## Finding the strain along [001] under uniaxial stress that gives TaP (I4_1md) a desired density

Suppose we need the density of TaP (I4_1md) to be 11.559 g/cm³, within 0.010 g/cm³. Calculations with LDA in SIESTA tell us which strain along [001] under uniaxial stress achieves this. Calculations are available only at the following settings: -2, -1, 0, +1 and +2 %.

The first run, at 0 %, gives 11.610 g/cm³.
The value so far is too high. Since stretching a crystal usually lowers its density, the next setting to try is +2 %, which gives 11.505 g/cm³.
A straight line through the last two runs reaches the target at about +1.0 %. The nearest available setting is +1 %, which gives 11.553 g/cm³.
This is close enough to 11.559 g/cm³ to end the search, which took three runs in total.